At which thickness of a film with (001) faces does the band gap of SrF2 (Pnma) reach 6.99 eV, within 0.04 eV? To answer this I ran calculations with PBEsol in VASP. As it stands, we can compute results at 3.7, 7.4, 11.1 and 14.8 Å and at no other settings.

The first run, at 7.4 Å, gave 6.39 eV. This value is too low. As one run does not show which way to go, I tried 14.8 Å next, which gave 6.22 eV. That moved away from the target, so I turned to 3.7 Å, on the other side, which gave 7.00 eV. As this is within the tolerance, no further runs were needed. The search took three runs in total.

The following table summarises each run in turn, from first to last.

| thickness (Å) | band gap (eV) |
|---|---|
| 7.4 | 6.39 |
| 14.8 | 6.22 |
| 3.7 | 7.00 |